The task is to find which of 11 nitrogen-doped crystals has a gap between filled and empty levels of 0.654 eV, within 0.020 eV. We shall calculate the gap between filled and empty levels with PBEsol in VASP, taking one candidate after another. Earlier calculations provide the following values of the change in volume per atom for the candidates.

| candidate | crystal structure | defect | change in volume (%) |
|---|---|---|---|
| YTaO4 | P2_1 | N-doped, cell of 24 atoms | 1.111 |
| NaLaZr2O6 | Imm2 | N-doped, cell of 30 atoms | 0.725 |
| Ag2S | Cmcm | N-doped, −2.4% biaxial strain in the (001) plane, cell of 24 atoms | -1.618 |
| Zn2Al3InO8 | Cm | N-doped, cell of 28 atoms | 0.338 |
| SiC | P6_3mc | N-doped, cell of 48 atoms | -0.466 |
| SiO2 | P4_2/mnm | N-doped, cell of 24 atoms | 0.864 |
| AgGaS2 | I-42d | N-doped, cell of 32 atoms | -3.266 |
| LaScTa2O8 | Cm | N-doped, cell of 24 atoms | -0.304 |
| GaInO3 | R32 | N-doped, cell of 40 atoms | 0.414 |
| ZnCd2Te2Se | P3m1 | N-doped, cell of 24 atoms | -5.240 |
| MgZn5O6 | P3m1 | N-doped, cell of 36 atoms | -0.111 |

We can use earlier results for nitrogen-doped crystals here: those with a larger change in volume per atom mostly have a larger gap between filled and empty levels, so this guides the choice.

1. Our first calculation is for N-doped SiO2, and it gives 0.556 eV.
2. That is too low, so we pick a crystal with a larger change in volume per atom: N-doped YTaO4, whose change in volume per atom is 1.111 %. It gives 0.642 eV.

The result is near enough to 0.654 eV, and this crystal is the one we wanted.